**ZrHfCo4Si4 (Cmmm): locating a target density of states near the Fermi level as a function of share of Si replaced by Ge**

A target density of states near the Fermi level of 0.654 states/eV per atom for ZrHfCo4Si4 (Cmmm), within 0.006 states/eV per atom, is approached by varying the share of Si replaced by Ge, with each run computed using PBEsol in Quantum ESPRESSO 7.5. The accessible settings were limited to 0, 25, 50, 75 and 100 %, and no intermediate values were considered.

At 25 %, a value of 0.575 states/eV per atom is obtained. This falls short of the target, and with only one run available the direction of change is unknown. A run at 50 % gives 0.609 states/eV per atom. From a straight line through the two most recent results, the target is expected at about 83 %. At 75 %, the nearest available setting, 0.641 states/eV per atom is obtained. The direction is confirmed but the distance is too short, so the next run is placed at 100 %. It results in 0.669 states/eV per atom. No setting meets the tolerance. The neighbouring settings 75 % and 100 % give results either side of the target of 0.654 states/eV per atom, but neither lies close enough. The nearer is 75 %, with 0.641 states/eV per atom, and a straight line between the two results reaches 0.654 states/eV per atom at about 87 %.